## Searching crystals of three elements for a wanted density

The goal is a density of 8.8 g/cm³, within 0.1 g/cm³. The candidates are 10 crystals of three elements. We compute them one by one using SevenNet-0 in SevenNet. The mean atomic mass is available for all candidates. Here are the values:

\begin{tabular}{lr}
\hline
candidate & mean atomic mass (u) \\
\hline
Si3PbC4 (P3m1) & 42.44 \\
BaTaO3 (cubic perovskite) & 73.26 \\
Zr3SiO8 (Pmmm) & 35.81 \\
TaPO (P2\_1/c) & 75.97 \\
Ga2SbP (P3m1) & 73.05 \\
La3LuO6 (P3m1) & 68.77 \\
Nb2GeO6 (P-3m1) & 39.38 \\
TiGaO3 (R3c) & 33.12 \\
Al3InO6 (Cm) & 29.18 \\
ZrNbC2 (R-3m) & 52.04 \\
\hline
\end{tabular}

Earlier results for crystals of three elements show a trend. Those with a higher mean atomic mass mostly have a higher density. We use this to guide the choice.

Take ZrNbC2 first. It gives 7.1 g/cm³. That is too low. So we want a crystal whose mean atomic mass is higher. We take BaTaO3, with a mean atomic mass of 73.26 u. It gives 8.6 g/cm³. Below target. We go to TaPO, with its higher mean atomic mass of 75.97 u, and get 8.7 g/cm³. This meets 8.8 g/cm³ within the tolerance. So the search has found its crystal.